For ZnBeO2 (P3m1), the biaxial strain in the (0001) plane required to bring the band gap to 2.11 eV, within 0.01 eV, was established by a series of PBE calculations with VASP 6.6.1. Runs can be performed only at the settings -1.5, -0.75, 0, +0.75 and +1.5 %, and no intermediate values are accessible.

At 0 %, a value of 2.15 eV was obtained.

As the result exceeded the target and one run does not indicate the direction, a second calculation was performed at -0.75 %, yielding 2.11 eV. The search was completed after two runs, the setting -0.75 % giving 2.11 eV, which satisfies the target.